Which of 8 crystals of two elements has a density of 8.03 g/cm³, within 0.20 g/cm³? The density is calculated for one candidate at a time with PBE-EpsX in VASP. For each candidate, the mean atomic mass is known in advance, as listed below.

| candidate | mean atomic mass (u) |
|---|---|
| SrTe (CsCl type) | 107.6 |
| GaP (zinc blende) | 50.3 |
| PbSe (rock salt) | 143.1 |
| ZnSe (zinc blende) | 72.2 |
| GaAs (zinc blende) | 72.3 |
| PbTe (rock salt) | 167.4 |
| BN (zinc blende) | 12.4 |
| BAs (zinc blende) | 42.9 |

In earlier results for crystals of two elements, the mean atomic mass and the density mostly rise together, so a higher mean atomic mass points to a higher density. This rule informs the choice.

The first candidate is BN. Its density comes out as 3.53 g/cm³. This is too low, so a crystal with a higher mean atomic mass comes next. It is PbTe, with a mean atomic mass of 167.4 u, and it gives 7.88 g/cm³. This value is close enough to the target of 8.03 g/cm³. The search among the crystals ends here.